Of 12 crystals with the Heusler structure, one is sought whose net spin moment per atom comes to 1.258 μB, within 0.020 μB. Each candidate is calculated in turn with WC in SIESTA. Relaxation of the crystal structures was done first, with PBEsol. Each candidate's density of states near the Fermi level, as found in earlier calculations, appears in the table below.

\begin{tabular}{lr}
\hline
candidate & DOS within 0.2 eV of the Fermi level (states/eV per atom) \\
\hline
LuMnRh2 & 0.46 \\
MnAg2Sn & 0.31 \\
MnCu2Sb & 0.45 \\
MnRh2Ge & 0.50 \\
MnPt2Sb & 0.55 \\
MnCo2Si & 0.30 \\
MnInNi2 & 0.66 \\
MnNi2Sn & 0.63 \\
MnRh2Sn & 0.48 \\
CrAlCo2 & 0.96 \\
VAlCo2 & 0.52 \\
Co2ReSi & 1.71 \\
\hline
\end{tabular}

The search is guided by a trend seen in earlier results for crystals with the Heusler structure: where the density of states near the Fermi level is higher, the net spin moment per atom is mostly smaller. For the first candidate, MnRh2Sn, the net spin moment per atom comes out as 1.180 μB. To raise the result, a crystal with a lower density of states near the Fermi level is taken: MnAg2Sn (0.31 states/eV per atom). Its result is 1.045 μB. Against the rule of thumb, MnAg2Sn moved the result away from the target. The density of states near the Fermi level alone does not decide the outcome. Since the value lies below the target, MnCo2Si is chosen next for its lower density of states near the Fermi level of 0.30 states/eV per atom. It yields 1.250 μB. The result lies within the tolerance, so this crystal is the one sought. The search took three runs.